Calculations with MACE at the MACE-MPA-0 level are employed to determine the thickness of a film with (010) faces at which the surface energy of FeCoNi (Imm2) equals 2.46 J/m² within 0.01 J/m². Because runs can be performed only at 3.5, 5.3, 7 and 8.8 Å, the discussion that follows is confined to these settings.

At 3.5 Å, the initial calculation yields 2.22 J/m². A value that is too low at the very end of the range leaves only the settings on one side to be tried, and the search accordingly moved to 5.3 Å, where the result was 2.40 J/m².

Moving in the right direction without yet reaching the target, the search proceeds to 7 Å, where the result is 2.46 J/m². This value is within the tolerance of the target, so no further runs were needed, and the search was complete after three runs.